Biaxial strain in the (010) plane as a handle on the mean nearest-neighbour distance of ZnBeTeSe (Pmm2)

Using MACE-MPA-0 in MACE, we vary the biaxial strain in the (010) plane for ZnBeTeSe (Pmm2) until its mean nearest-neighbour distance comes to 2.389 Å, within 0.002 Å. Keep in mind that runs can be done only at -3, -2, -1 and 0 %.

Starting at 0 %, we get 2.402 Å. So far the result is too high, and stretching a crystal usually moves its atoms apart. That points to -2 % as the next setting. It gives 2.379 Å. A straight line through the last two runs reaches the target at about -1.1 %. The nearest available setting is -1 %, which gives 2.390 Å. That meets the target: at -1 %, the result is 2.390 Å, after three runs in all.